This part of the data set looks for a crystal among 12 crystals that contain cadmium whose density is 6.364 g/cm³, to within 0.060 g/cm³. Candidates are calculated one after the other with Stillinger-Weber in LAMMPS.

The known mean atomic masses of the candidates are given in the table that follows.

| candidate | mean atomic mass (u) |
|---|---|
| Cd6TeSeS4 (C222) | 84 |
| Zn3CdTe2SeS (Cm) | 84 |
| Zn5CdSe2S4 (Cm) | 60 |
| Zn3Cd3Te2Se3S (Cm) | 88 |
| Zn3CdTe2S2 (P3m1) | 78 |
| Zn2CdHgTe4 (I-4) | 119 |
| Cd2SeS (Pmn2_1) | 84 |
| Cd3TeSe2 (I-4m2) | 104 |
| CdHg5Te2Se2S2 (C2) | 133 |
| Zn3Cd3TeS5 (P3m1) | 68 |
| Cd8Te3Se4S (R3m) | 102 |
| Zn5CdTe6 (P3m1) | 100 |

Earlier results for crystals that contain cadmium show that those with a higher mean atomic mass mostly have a higher density, and this guided the choice of candidates.

The first candidate is Cd3TeSe2, which gives 5.806 g/cm³.

Since the value lies below the target, the search moves to a higher mean atomic mass and takes Zn2CdHgTe4 (119 u), which yields 6.390 g/cm³.

This crystal is therefore the one the search was looking for, found after two runs.